Candidates from a set of 10 crystals that contain oxygen are calculated one at a time with PBEsol in VASP, until one shows a band gap of 2.751 eV within 0.200 eV. Earlier calculations provide the mean nearest-neighbour distance for every candidate, as the following table shows.

| candidate | structure | mean nearest-neighbour distance (Å) |
|---|---|---|
| MgZrO3 | P4mm | 2.011 |
| Ga2AgAuO4 | P-6m2 | 2.018 |
| MgCdGe2O4 | R3m | 2.034 |
| RbCaCO3F | P-6m2 | 1.793 |
| TaNbO4 | P-42_1m | 2.010 |
| TaBiO4 | I4_1/a | 1.974 |
| Mg2AlGa3O8 | Cm | 1.914 |
| ScTi2AgO6 | I-42m | 2.026 |
| Rb2Zr2O5 | P4/mmm | 2.231 |
| CO2 | C2/c | 1.373 |

We rely on earlier results for crystals that contain oxygen, in which a larger mean nearest-neighbour distance mostly accompanies a smaller band gap, to select among the candidates. A first calculation for TaNbO4 gives 0.000 eV. To bring the value up, we select RbCaCO3F, whose mean nearest-neighbour distance of 1.793 Å is smaller, and obtain 4.391 eV. The last two results place the target at a mean nearest-neighbour distance of about 1.874 Å on a straight line. Nearest among the remaining crystals is Mg2AlGa3O8 (1.914 Å), which gave 2.792 eV. The result identifies this crystal as the one sought.